### Tuning ReMoTe2S2 (P3m1) to a wanted volume per atom by varying the biaxial strain in the (0001) plane

The question is at which biaxial strain in the (0001) plane the volume per atom of ReMoTe2S2 (P3m1) reaches 20.31 Å³, within 0.05 Å³. I answered it with PBE+D3(BJ) calculations in VASP. The choice is limited to -2, -1, 0, +1 and +2 %, so any answer has to be one of those.

At 0 % the result is 20.02 Å³. At this point the result is too low. The physics helps here: stretching a crystal usually gives it more volume. So +1 % is the sensible next step, and it returns 20.28 Å³. The result is within the tolerance around the target, which ends the search after two runs.